The density of crystals that contain rhenium and a search for a set value

We look for a crystal among 10 crystals that contain rhenium with a density of 16.504 g/cm³. A result within 0.600 g/cm³ counts. Each candidate is calculated on its own with PET-OMat-S in UPET. The following table lists the mean atomic mass of the candidates, which is already known.

```
candidate	structure	mean atomic mass (u)
ReMo	R-3m	141
FePt2Re	Pmmm	158
ReSnO5	Amm2	55
RuRe	R-3m	144
Li12ReMoN8	P-4m2	22
Re2N	P6_3/mmc	129
ReO3	P6_322	59
ReW2O9	P4/mmm	58
ReW3	Immm	184
BaSrCaReS6	I-4	64
```

I used a trend from earlier results for crystals that contain rhenium. In these, a higher mean atomic mass mostly comes with a higher density. First we calculate ReW2O9. It gives 6.834 g/cm³. This is too low. So we pick a crystal with a higher mean atomic mass: RuRe, with 144 u. It gives 16.483 g/cm³. This is within the tolerance. So this crystal is the one, found after two runs.